**Density of VMnPN (Cc) as a function of biaxial strain in the (001) plane, and where it meets the target**

At what biaxial strain in the (001) plane does the density of VMnPN (Cc) come to 5.559 g/cm³, within 0.009 g/cm³? The runs below, done with MACE-MPA-0 in MACE, answer this. I should say that runs are possible at -1.6, -0.8, 0, +0.8 and +1.6 % and at nothing in between.

Starting at 0 %, the result was 5.516 g/cm³.

The value so far is too low. Since stretching a crystal usually lowers its density, the next setting belongs on the side that corrects this, so I tried -0.8 %, which gives 5.559 g/cm³. This result is close enough to 5.559 g/cm³, so no further runs are needed. The search took two runs in total.